For GeSiC2 (P-6m2), the biaxial strain in the (0001) plane is varied until the band gap comes to 1.421 eV, within 0.010 eV. The calculations use LDA in GPAW. Calculations are limited to -0.75, 0, +0.75 and +1.5 %.

At 0 %, the result is 1.352 eV.

Since one run cannot show the direction, and the value is below the target, the next run is at −0.75 %. It yields 1.423 eV. This matches the target within tolerance. Two runs in total.